Which of 15 films that contain niobium has a surface energy of 3.4 J/m², within 0.1 J/m²? Surface energy is calculated for one candidate at a time with PBE in VASP 6.6.1. The mean nearest-neighbour distance of each candidate is known from earlier calculations:

```
candidate         crystal structure    film  mean nearest-neighbour distance (Å)
Ta2Nb2CN3(11-20)               P3m1   6.0 Å                               2.1077
TiNbSi2(010)                   Immm   4.5 Å                               2.5917
Nb2CS(010)                     Imm2   9.5 Å                               2.2775
LaNbO4(001)                  I4_1/a  11.7 Å                               1.9641
Ti2NbN3(010)                   Immm   4.3 Å                               2.1092
Ta2NbSi6(001)                  C222   6.6 Å                               2.6135
NbCrO4(110)                  I4_1md   9.4 Å                               1.9001
NbW2(100)                    I4/mmm   6.4 Å                               2.6449
TaNb2C3(001)                 I4/mmm  20.2 Å                               2.1970
Nb2CN(11-20)                   P3m1   6.6 Å                               1.9896
TiTa3NbC5(010)                 Imm2   4.4 Å                               2.1414
NbSiAs(100)                  P4/nmm   8.8 Å                               2.5847
NbBiO4(010)                    P2/c   5.7 Å                               1.9587
HfNbN2(11-20)                 P-6m2   4.6 Å                               2.0439
NbWMo(100)                     Fmm2   4.8 Å                               2.5556
```

Among films that contain niobium, a larger mean nearest-neighbour distance has mostly gone with a higher surface energy in earlier results, and the search uses this. Candidate 1: TiNbSi2(010), result 1.1 J/m². This is too low, so a crystal with a larger mean nearest-neighbour distance is next: NbW2(100), with 2.6449 Å. It gives 3.5 J/m². The crystal sought has been found, after two runs.